The aim is to identify one of 13 crystals that contain silicon with a formation energy of -2.74 eV/atom, accurate to 0.10 eV/atom, and rMS-RPBEl calculations in VASP 6.6.1 are carried out candidate by candidate.

For each of the candidates, the volume per atom has already been calculated in earlier work, and these values are collected in the table below.

```
candidate          volume per atom (Å³)
PtSi (Pnma)                      14.923
PdSi (Pnma)                      14.681
Ca2SiO4 (I4/mmm)                 11.034
MgSiSe3 (R-3)                    21.643
Pt4Si5Ge3 (P-43m)                16.722
Ba2SiO4 (I4/mmm)                 14.446
RuSi2 (P4/mmm)                   14.279
PdPtSi2 (Pmn2_1)                 14.804
FeRuSi4 (Pmma)                   13.314
SiSn3 (I-42d)                    24.473
Sr2SiO4 (I4/mmm)                 12.478
SiSnAs2 (I-42d)                  24.124
Pt2SiGe3 (Pn-3m)                 17.570
```

Earlier results for crystals that contain silicon show that those with a larger volume per atom mostly have a higher formation energy, and this trend guided the choice of candidates. The first candidate is Ba2SiO4, whose formation energy comes out as -2.53 eV/atom. Because the last value is too high, RuSi2 is chosen next for its smaller volume per atom of 14.279 Å³, yielding -0.42 eV/atom. The result for RuSi2 has moved away from the target, contrary to the rule of thumb, so the volume per atom is evidently not all that matters. As the result exceeds the target, the search turns to a crystal with a smaller volume per atom, namely Ca2SiO4 (11.034 Å³), and obtains -2.75 eV/atom. This value matches the target of -2.74 eV/atom within the tolerance, so this crystal is the one sought.